Which of 11 crystals that contain indium has a minimum direct gap of 0.428 eV, within 0.100 eV? We calculate the minimum direct gap for one candidate at a time with HSE06 in VASP. The crystal structures were relaxed with PBE before these calculations.

Candidates and their known mean atomic mass:

```
candidate,structure,mean atomic mass (u)
GaIn5P6,Pm,69.14
Ga2InAsP2,I-4m2,65.19
In4As3P,P3m1,89.38
GaInB2N4,P-42m,32.77
Ga2InAs3,P6_3mc,79.84
LiInTe2,R3m,94.24
Y2InN3,P-3m1,55.78
YScInN3,P3m1,48.45
ScInCu2O4,P-3m1,43.86
Sc3InN4,P4/mmm,38.21
GaIn3P4,P-43m,67.26
```

The choice follows a trend seen in earlier results for crystals that contain indium. When the mean atomic mass is higher, the minimum direct gap is mostly smaller.

First we calculate GaIn3P4. The minimum direct gap is 1.468 eV. This is too high. So a crystal with a higher mean atomic mass is next: In4As3P, with 89.38 u. It gives 0.407 eV. This is the crystal the search looked for.